This section records a search among 15 crystals of space group Imm2 for one with a volume per atom of 24.59 Å³, with a tolerance of 0.90 Å³. Candidates are calculated one after another with r2SCAN using VASP 6.6.1. Known values of mean atomic mass for the candidates are as follows.

| candidate | mean atomic mass (u) |
|---|---|
| Si2Sn | 58.29 |
| Au2GeTe3 | 141.56 |
| NbMo | 94.43 |
| HfTiTaO6 | 55.92 |
| NiPdIrSi6 | 58.43 |
| Cu2GeS3 | 49.32 |
| Ga3Sb2As5 | 82.73 |
| Mg2Co3O5 | 30.54 |
| B5As2N3 | 24.59 |
| Al3Ga2AsN4 | 35.13 |
| GaIn4Sb4As | 109.10 |
| SiC2 | 17.37 |
| BeCd2SeS2 | 62.82 |
| GaIn2AsP2 | 72.71 |
| Sb3N5 | 54.41 |

The choice is guided by earlier results for crystals of space group Imm2: within that group, those with a higher mean atomic mass mostly show a larger volume per atom.

First, Au2GeTe3 is calculated, giving a volume per atom of 30.44 Å³. The result is above the target, which points to a crystal with a lower mean atomic mass. GaIn4Sb4As, whose mean atomic mass is 109.10 u, gives 32.52 Å³. The result for GaIn4Sb4As moved away from the target, against the rule of thumb, so mean atomic mass is not all that counts. The search continues. Since the result exceeds the target, GaIn2AsP2 is chosen next for its lower mean atomic mass of 72.71 u. Its value is 24.65 Å³. This crystal matches the target within the tolerance and is the one sought.